We want the biaxial strain in the (001) plane at which Ga2InSbAs2 (Imm2) has a strain normal to the plane of -1.88 %, with a tolerance of 0.20 %. Each run is a PBEsol calculation in VASP. Runs can be done at -2, -1, +1 and +2 %, and at no other setting.

The first run, at -1 %, gives 0.97 %.

At this point the result is too high. It is known that a crystal that is stretched in a plane usually gets thinner across it. Applying this, the next setting is +2 %, and the run gives -1.97 %.

This is within the tolerance, so the search ends.